Finding the pressure that gives Al7As2P3N2 (Cm) a chosen lattice parameter b

For Al7As2P3N2 (Cm), the lattice parameter b should reach 3.650 Å, within 0.004 Å. The task is to find the pressure at which this happens. Each run is a PET-MAD-S 1.6+D3(BJ) calculation in UPET. Results can be computed for 0, 1.5, 3 and 6 GPa, but not for any other setting.

The first calculation is at 0 GPa. The result is 3.660 Å.

So far the result is too high. Since pressure usually shortens the lattice parameters, the next setting should be 1.5 GPa. The run with 1.5 GPa gives 3.642 Å.

Between 0 GPa and 1.5 GPa there is no further setting. The target of 3.650 Å lies between their two results. Still, both are outside the tolerance. Of the two, 1.5 GPa comes closest with 3.642 Å. A linear estimate gives about 0.8 GPa for the target.